# Tuning the in-plane stress of Al2GaInSb2As2 (Pm) through the biaxial strain in the (001) plane

The question is at what biaxial strain in the (001) plane the in-plane stress of Al2GaInSb2As2 (Pm) equals −1.18 GPa, give or take 0.20 GPa. Each run is a SevenNet-l3i5 calculation in SevenNet 0.13.0. Calculations can be done at -2.4, -1.2, +1.2 and +2.4 % and at no other setting.

The search begins at +1.2 %, with a result of 1.00 GPa. The value so far is too high. Since more stretching needs more tensile stress, the next setting to try is −2.4 %. It gives −2.21 GPa. The linear estimate from the last two runs is about −1.2 %. The closest available setting is −1.2 %, and it gives −1.07 GPa. This meets the target, and we stop.